We looked for a density of 5.220 g/cm³, within 0.100 g/cm³, among 12 crystals that contain oxygen. One candidate at a time was calculated with PBE+D3(BJ) in SIESTA.

The table below gives the known mean atomic mass for each candidate.

```
candidate	mean atomic mass (u)
ZnCdO2 (P-4m2)	52
Ga3InO6 (R3)	42
CdO (zinc blende)	64
MgCd3O4 (Pm-3m)	53
K2BaSnO4 (C2/m)	50
CsRbAs2O4 (Pmc2_1)	54
Mg2Zn2Cd2S5O (Cm)	48
SiO2 (I4_1/amd)	20
BaNaSrClO6 (F-43m)	38
BaSr2Sn3O9 (P-3m1)	54
ZnCO3 (R-3c)	25
CdO (rock salt)	64
```

For crystals that contain oxygen, earlier results indicate that the density is mostly higher where the mean atomic mass is higher. The choice of candidates follows this trend. We started with MgCd3O4, which gave 7.001 g/cm³. Since the value was above the target, we chose a crystal with a lower mean atomic mass. The choice was BaNaSrClO6, at 38 u, which gave 5.043 g/cm³. From the last two results, a linear estimate puts the target at a mean atomic mass of roughly 39 u. Among those left, Ga3InO6 is nearest with 42 u. It yielded 6.471 g/cm³. After three runs, no candidate met the search criterion. The values obtained, together with the selection rule, place the mean atomic mass of the sought crystal between 38 u and 42 u. No remaining untested crystal has a mean atomic mass in that range. The nearest value, 5.043 g/cm³, was obtained for BaNaSrClO6.